# A screen of crystals of space group P3m1 that contain nitrogen for a target effective hole mass

Candidates are calculated one after another until one has an effective hole mass of 0.440 mₑ, within 0.020 mₑ. The pool holds 13 crystals of space group P3m1 that contain nitrogen. The method is r2SCAN in VASP. The following table shows the band gap for each candidate. The values come from earlier calculations.

| candidate | band gap (eV) |
|---|---|
| Sc2AlGaN4 | 3.1 |
| TiCdN2 | 0.9 |
| YScAlN3 | 0.7 |
| GaIn4B3N8 | 0.4 |
| Y3Sc2AlN6 | 0.6 |
| YGaBN3 | 2.0 |
| Al2GaIn3N6 | 0.6 |
| Al5BN6 | 4.7 |
| Sc2AlInN4 | 2.1 |
| ScIn2BN4 | 0.9 |
| Sc5In3N8 | 1.2 |
| Sc3Ga5N8 | 2.4 |
| Sc3GaIn4N8 | 1.2 |

The choice of candidate follows a rule for crystals of space group P3m1 that contain nitrogen. In earlier results, a larger band gap mostly came with a larger effective hole mass. Candidate one is Sc2AlGaN4. The calculated value is 3.588 mₑ. This is above the target. The next candidate should have a smaller band gap. The choice is GaIn4B3N8 (0.4 eV), which gives 0.333 mₑ. The value is too low. The search moves to a larger band gap. For Y3Sc2AlN6, with 0.6 eV, the result is 0.414 mₑ. The target is higher. Hence YScAlN3 is tried, whose band gap is larger at 0.7 eV. Its value is 0.432 mₑ. With this result the search is complete after four runs. This crystal is the answer.